Among 10 crystals of space group R3, which one has a band gap of 2.9 eV, within 0.2 eV? To answer this, we calculate the band gap with HSE06 in the unnamed plane-wave code, one candidate after another. For each candidate, the mean nearest-neighbour distance has already been calculated. We collect these values here.

| candidate | mean nearest-neighbour distance (Å) |
|---|---|
| Al3Co4Si | 2.29 |
| LiTa2AgO6 | 1.99 |
| Zn4Si3GeO12 | 1.83 |
| LiTaNbAgO6 | 1.97 |
| ZnCdSn2O6 | 2.06 |
| Mg2HfGeSe6 | 2.60 |
| HfTiZn2O6 | 1.96 |
| Mg2HfTiO6 | 1.97 |
| ZrTiZn2O6 | 1.96 |
| Mg2GeSnO6 | 1.95 |

The choice is guided by a trend. For crystals of space group R3, those with a larger mean nearest-neighbour distance mostly show a smaller band gap. The starting candidate is Zn4Si3GeO12. The value obtained is 5.2 eV. The result lies above the target. We therefore turn to a crystal with a larger mean nearest-neighbour distance: ZnCdSn2O6, at 2.06 Å. Its value is 2.8 eV. The search is complete after two runs. This is the crystal sought.